For Si2Ge5Sn (R3m), we look for the pressure giving a lattice parameter a of 4.110 Å, accepting results within 0.006 Å. The calculations use GFN1-xTB in tblite 0.8.0. No intermediate settings are available, as runs are limited to 0, 1.5, 3 and 4.5 GPa.

Starting at 0 GPa gives a value of 4.124 Å. At this point the result is too high. It is known that pressure usually shortens the lattice parameters, so the search moves to 3 GPa, obtaining 4.067 Å. The target lies between the results at 0 GPa and 3 GPa, so the next run is at 1.5 GPa, between the two. It gives 4.094 Å. Neither 0 GPa nor 1.5 GPa gives a result within the tolerance, although the target of 4.110 Å lies between their values and no setting exists between them. The best available is 0 GPa with 4.124 Å. By straight-line interpolation, the target would be reached at about 0.7 GPa.